### Finding the pressure that gives Si3Ge (C2/m) the wanted maximum zone-centre phonon frequency without LO shift

Here's a search for the pressure at which Si3Ge (C2/m) has a maximum zone-centre phonon frequency without LO shift of 500 cm⁻¹ (tolerance 1 cm⁻¹). All runs are PET-OMat-S, done in UPET. Only 0, 1, 2, 3 and 4 GPa are available as settings for the runs, so intermediate values can't be checked directly.

Starting at 0 GPa, the result is 493 cm⁻¹. That first value was too low, and because it came from the setting at the edge of the range, there's just one direction left to try. 1 GPa came next and gave 500 cm⁻¹. Good enough, as it's inside the tolerance, and the search ends there.